The aim is to identify, among 13 crystals that contain barium, a crystal with a minimum direct gap of 2.05 eV within 0.20 eV, calculating the minimum direct gap of one candidate after another with HSE06@PBE in GPAW. Structural relaxation was done separately, with PBEsol, prior to the calculations reported here.

The candidates are listed below together with their known mean atomic mass.

| candidate | mean atomic mass (u) |
|---|---|
| BaHf2PbO6 (P4/mmm) | 79.8 |
| Ba2TaGaN4 (P4mm) | 72.7 |
| BaGeO3 (P6_3/mmc) | 51.6 |
| BaTaSbO6 (F-43m) | 59.6 |
| BaAlBO3F2 (P-62c) | 32.6 |
| BaCaHf2O6 (Pm) | 63.0 |
| Ba2In2HgO6 (R-3m) | 72.8 |
| BaS2 (I4/mmm) | 67.2 |
| BaInAs (P3m1) | 109.0 |
| BaGeO3 (P6_3mc) | 51.6 |
| BaCaZr2O6 (Pm) | 45.6 |
| Ba2LuSbO6 (Fm-3m) | 66.7 |
| BaCaHf2O6 (Pmm2) | 63.0 |

Among crystals that contain barium, a higher mean atomic mass has generally gone together with a smaller minimum direct gap in earlier results, which helps to decide which candidate to try.

1. Starting with Ba2In2HgO6, the calculation gives 1.64 eV.
2. That is too low, so a crystal with a lower mean atomic mass is chosen next: BaS2, whose mean atomic mass is 67.2 u. It gives 2.18 eV.

The answer is therefore BaS2, with 2.18 eV, found in two runs.